# Si5Ge3 (Cm): solving for the share of Si replaced by Sn that yields a given lattice parameter a

The question here is at which share of Si replaced by Sn the lattice parameter a of Si5Ge3 (Cm) reaches 13.0267 Å, within 0.0700 Å. We answer it with PBE calculations in CP2K. Only the following settings are available for runs: 0, 40, 60 and 80 %.

We start at 40 % and get 13.8051 Å. That is too high, and one run does not tell us which way to go, so we try 80 % next. It gives 14.4908 Å. Wrong direction. On the other side, at 0 %, the run gives 13.0719 Å. Since the value is within the tolerance, the workflow stops at this point.

The runs described above are collected below in the order they were made.

| share replaced (%) | a (Å) |
|---|---|
| 40 | 13.8051 |
| 80 | 14.4908 |
| 0 | 13.0719 |